Which of 10 elemental crystals has a bulk modulus within 4.0 GPa of 37.1 GPa? Candidates are calculated one by one with r2SCAN+D4 in VASP 6.6.1.

Earlier calculations provide the mean nearest-neighbour distance of all candidates. They are collected in the table below.

```
candidate  structure  mean nearest-neighbour distance (Å)
Sb               bcc                                3.247
Si             Pm-3m                                2.516
Al               fcc                                2.809
S              Pm-3m                                2.559
Ca               fcc                                3.926
Bi             Pm-3m                                3.241
K                fcc                                4.749
Se             Pm-3m                                2.800
As             Pm-3m                                2.693
Ba               bcc                                4.380
```

The candidates are elemental crystals. For such elemental crystals, earlier results link a larger mean nearest-neighbour distance with a lower bulk modulus in most cases. The choice relies on this link.

Starting with Al, the result is 96.3 GPa. To bring the value down, Ca is calculated next, with a larger mean nearest-neighbour distance of 3.926 Å. It yields 19.4 GPa. The value falls short of the target, so the search moves to a smaller mean nearest-neighbour distance. Sb, at 3.247 Å, gives 68.0 GPa. No remaining candidate has a mean nearest-neighbour distance between 3.247 Å and 3.926 Å, which is where the results and the search rule place the wanted crystal. The search therefore ends without a match after three runs. Of the crystals computed, Ca came closest, with 19.4 GPa.